### Exercise: setting the density of Si (diamond) by changing the biaxial strain in the (001) plane

At which biaxial strain in the (001) plane does the density of Si (diamond) reach 2.317 g/cm³, within 0.005 g/cm³? We answer this with SCC-DFTB calculations in DFTB+ 25.1. The settings you can choose from are -2, -1, 0, +1 and +2 %, and nothing in between can be run.

The calculation at 0 % comes out at 2.293 g/cm³.

We move to -2 %, since the value so far is too low and stretching a crystal usually lowers its density. This run gives 2.347 g/cm³.

The linear estimate from the last two runs is about -0.9 %. Of the available settings, -1 % is nearest. It gives 2.320 g/cm³.

This is within the tolerance, so the search ends here.